Setting the share of Cu replaced by Ag to match a wanted Young's modulus for CuI (zinc blende)

This search looks for the share of Cu replaced by Ag that brings the Young's modulus of CuI (zinc blende) to 27.8 GPa within 1.0 GPa, using VASP 6.6.1 with PBEsol. Only the following settings are available for runs: 0, 25, 50, 75 and 100 %.

Our first setting is 75 %, which gives 22.6 GPa.

This is too low. To find out which way the value moves, we make a second run at 50 % and get 28.3 GPa. The result falls within the tolerance, which completes the search.